**Locating a given bulk modulus among crystals that contain indium**

The aim was to find which of 12 crystals that contain indium had a bulk modulus of 95.5 GPa, within 6.0 GPa. The bulk modulus was calculated with PBE in VASP for one candidate at a time.

Earlier calculations had already provided the volume per atom for each candidate, as shown below.

| candidate | volume per atom (Å³) |
|---|---|
| Sc4AlInN6 (C2/m) | 11.30 |
| AlGa4InAs6 (C222) | 24.61 |
| Al3InN4 (P-43m) | 11.84 |
| InS (Pnnm) | 26.11 |
| In3SbP2 (I-4m2) | 29.63 |
| Sc3InC (Pm-3m) | 18.92 |
| AlGaIn2N4 (P-42m) | 13.46 |
| TaInO2 (P-6m2) | 14.38 |
| Sc2AlInN4 (Cm) | 11.18 |
| GaIn3P4 (P-43m) | 24.95 |
| AlInTe3 (P6_3/mmc) | 32.46 |
| GaIn3N4 (P-43m) | 14.93 |

The choice of candidates was guided by earlier results for crystals that contain indium, in which the bulk modulus was mostly lower where the volume per atom was larger.

For In3SbP2, the first candidate, the calculated bulk modulus was 50.0 GPa. The value lay below the target, so the search moved to a smaller volume per atom. For GaIn3P4, with 24.95 Å³, the calculation gave 63.0 GPa. A linear estimate based on the last two results gave a volume per atom of about 13.25 Å³. The candidate AlGaIn2N4, with 13.46 Å³, was closest and resulted in 148.8 GPa. By a linear estimate from the two latest results, the target corresponds to a volume per atom of about 20.60 Å³. The closest remaining candidate, Sc3InC at 18.92 Å³, yielded 98.2 GPa. This crystal matched the target of 95.5 GPa, and the search ended after four runs.